# Finding the pressure that gives NaNO2 (Imm2) the wanted volume per atom

For NaNO2 (Imm2), the volume per atom should come to 13.888 Å³, within 0.100 Å³, and the task is to find the pressure that does this. Calculations are made with PET-OMat-S in UPET. Runs are possible only at the following settings: 0, 2.5, 5 and 10 GPa.

I start at 5 GPa, which gives 11.982 Å³.

So far the result is too low. It is known that pressure lowers the volume per atom. That points to 0 GPa as the next setting, and it gives 13.859 Å³. The target of 13.888 Å³ is now met within the tolerance, so the search ends after two runs.